The search covers 10 crystals of space group Cm that contain phosphorus and looks for an effective hole mass of 0.24 mₑ, allowing 0.01 mₑ. Candidates are calculated singly with PBE, using CP2K. For each candidate, the minimum direct gap is known from previous calculations. The values are as follows.

```
candidate,minimum direct gap (eV)
Al5AsP3N,0.357
Lu2TaPO8,3.326
AlGaIn4P6,0.781
Ga2B3P2N3,1.880
LiPSe2,0.297
Al2InAsP2,1.591
Al2Ga3InP6,1.372
Ga3InP4,0.895
Al2In3As4P,0.459
Ga3In2As2P3,0.366
```

In earlier results for crystals of space group Cm that contain phosphorus, crystals whose minimum direct gap is larger mostly have an effective hole mass that is larger, which serves as a guide for the selection.

The first candidate is Al2In3As4P, whose effective hole mass comes out as 0.09 mₑ. The result falls short of the target, so the search moves to AlGaIn4P6, whose minimum direct gap of 0.781 eV is larger. It gives 0.15 mₑ. A straight line through the last two results puts the target at a minimum direct gap of about 1.264 eV. Of the remaining candidates, Al2Ga3InP6 comes closest with 1.372 eV, and it gives 0.24 mₑ. This crystal is therefore the one the search was looking for, and the search ends after three runs.